**Finding the pressure that gives TaNbTe2SeS (P3m1) a chosen lattice parameter a**

We want to know at which pressure the lattice parameter a of TaNbTe2SeS (P3m1) reaches 3.46 Å, within 0.01 Å. We answer this with rev-vdW-DF2 calculations in VASP 6.6.1. Runs are available at 0, 2, 4 and 8 GPa and at no other settings.

At 0 GPa, the starting point, the calculation yields 3.53 Å. The value obtained so far is too high. Since pressure usually shortens the lattice parameters, the next run uses 4 GPa, which gives 3.46 Å. With this result inside the tolerance, we stop after two runs.